Pressure required for a target volume per atom in InGeSbTe4 (I-4m2)

To find at which pressure the volume per atom of InGeSbTe4 (I-4m2) comes to 26.92 Å³, within 0.20 Å³, we ran calculations with PBEsol in GPAW. Calculations can be run only at the following settings: 0, 2, 4, 6 and 8 GPa.

The first run, at 0 GPa, gives 29.88 Å³. With the result too high, the choice of the next setting follows from the fact that pressure lowers the volume per atom. Running 4 GPa gives 27.78 Å³. A straight line through the last two runs reaches the target at about 5.6 GPa. The nearest available setting is 6 GPa, which gives 26.98 Å³. That is within the accepted range of the target, so the search finishes here.